Which of these 14 crystals that contain lithium has a minimum direct gap of 2.673 eV, give or take 0.100 eV? We work through them one by one with LDA runs in GPAW 26.7.0. The crystal structures were relaxed beforehand with PBEsol. The candidates with their known mean atomic mass:

```
candidate,mean atomic mass (u)
KLiTaNbS6 (R3),51.2
LiAuF6 (R-3),39.7
Li2Se (antifluorite),31.0
Li2PbO3 (Cmc2_1),44.8
Cs2LiBiCl6 (P4/mmm),69.4
Li5PS4Cl2 (Amm2),22.1
LiZnPS4 (I-4),33.1
LiRhO2 (R-3m),35.5
LiAg3S2 (Ibam),65.8
LiSiBS4 (I-4),24.9
LiInO2 (I4_1/amd),38.4
LiCuBr2 (Pmn2_1),57.6
LiClO4 (P4_2/nmc),17.7
Li2NbBiO6 (R3),41.2
```

The choice is guided by earlier results for crystals that contain lithium, where a higher mean atomic mass mostly came with a smaller minimum direct gap.

The first run is LiClO4, giving 5.416 eV.

Too high, so we chose KLiTaNbS6, with a higher mean atomic mass of 51.2 u. It gives 0.664 eV.

The linear estimate points to a mean atomic mass of about 37.0 u. Closest among the rest is LiInO2, with 38.4 u. Result: 2.552 eV.

Below target. Next is LiRhO2, with a lower mean atomic mass (35.5 u). Result: 1.363 eV.

Not what the rule of thumb predicted: LiRhO2 is further off. Mean atomic mass isn't everything here. On to the next. Since the value is too low, Li5PS4Cl2 is tried next for its lower mean atomic mass of 22.1 u. It gives 2.632 eV.

That matches 2.673 eV within the tolerance, so this is our crystal.